The search covers 11 crystals that contain oxygen, with the goal of a minimum direct gap of 3.80 eV to within 0.20 eV. Candidates are calculated one by one with PBE+D4 as implemented in CP2K. The crystal structures were relaxed beforehand with a different method, PBE. The mean atomic mass of each candidate is already known and is listed in the table below.

| candidate | mean atomic mass (u) |
|---|---|
| CaZn5O6 (P31m) | 38.6 |
| Al2O3 (R-3c) | 20.4 |
| Zn5CdO6 (P31m) | 44.6 |
| MgZn2CdO4 (Amm2) | 41.4 |
| NaLi7O4 (P-43m) | 11.3 |
| SiO2 (P6_3/mmc) | 20.0 |
| Cu7AgO4 (C2/m) | 51.4 |
| Al2GaInO6 (Cm) | 33.5 |
| Hg3Cl2O2 (P2_1/c) | 100.7 |
| Cs2Na2Sb2O5 (Cm) | 57.8 |
| NaCu7O4 (C2/m) | 44.3 |

Earlier results for crystals that contain oxygen show that those with a higher mean atomic mass mostly have a smaller minimum direct gap. This guides the choice of candidates.

The search begins with NaCu7O4, and the calculation gives 0.72 eV. This is too low, so the next candidate should have a lower mean atomic mass: SiO2, with 20.0 u. It gives 6.09 eV. A straight line fitted to the previous two results reaches the target at a mean atomic mass of about 30.4 u. Of those not yet calculated, Al2GaInO6 (33.5 u) comes nearest and yields 2.58 eV. A linear estimate from the last two results suggests a mean atomic mass of roughly 28.8 u. The closest remaining candidate is Al2O3 (20.4 u), which yields 5.76 eV. The search ended without a match. Judging from the results so far and the rule that guided the search, the sought crystal should have a mean atomic mass between 20.4 u and 33.5 u, but none of the untried candidates falls in that range. The closest result, 2.58 eV, belonged to Al2GaInO6.